This part of the data set asks which of 10 crystals that contain oxygen has a volume per atom of 13.03 Å³, within 0.20 Å³. The volume per atom is calculated for one candidate at a time with PBE+U in VASP 6.6.1.

The table below lists the mean atomic mass of each candidate, which was known before the search began.

\begin{tabular}{lrr}
\hline
candidate & structure & mean atomic mass (u) \\
\hline
Ba4VO6 & R-3c & 63 \\
BaVOF4 & Fdd2 & 40 \\
Ca2MnNiO5 & Ima2 & 30 \\
K2Co2Bi2O7 & C2/m & 56 \\
V2CdP4O14 & P-1 & 27 \\
MnCd2B2O6 & P-1 & 36 \\
TlFeW2O8 & P2/c & 63 \\
NbNi2AsO7 & Cm & 36 \\
BaNb2V2O11 & R-3m & 38 \\
NaFeS2O8 & P-3m1 & 23 \\
\hline
\end{tabular}

The choice of candidates is guided by earlier results for crystals that contain oxygen. In these, a higher mean atomic mass has mostly come with a larger volume per atom.

First, BaVOF4 is calculated. Its volume per atom is 15.10 Å³. Too high, so the next choice is V2CdP4O14, whose mean atomic mass is lower (27 u). The result is 12.57 Å³. A linear estimate from the last two results places the target near a mean atomic mass of 29 u. The closest remaining candidate is Ca2MnNiO5, at 30 u. It gives 12.19 Å³. Ca2MnNiO5 did not follow the rule of thumb: its result lies further from the target. The mean atomic mass is therefore not all that matters. The search goes on. To bring the result up, the search picks a crystal with a higher mean atomic mass: NbNi2AsO7 (36 u). It gives 13.00 Å³. The search stops here, since this crystal is the one that was looked for.